# Determination of the thickness of a film with (11-20) faces yielding a specified ionisation energy for Ga2SbAs (P3m1)

An ionisation energy of 5.15 eV, within 0.02 eV, was sought for Ga2SbAs (P3m1) by varying the thickness of a film with (11-20) faces. All runs were performed with PBE in SIESTA 5.4.2. Only the values 4.2, 6.3, 8.4 and 10.6 Å can be sampled in the calculations.

A first run was made at 6.3 Å and gave 4.92 eV. As the value was too low and the direction of change was not yet known, a second run was made at 8.4 Å. It gave 4.84 eV. The last step went in the wrong direction, so the next run was made on the other side, at 4.2 Å. It gave 5.15 eV. This lies within the tolerance, and the search was ended after three runs.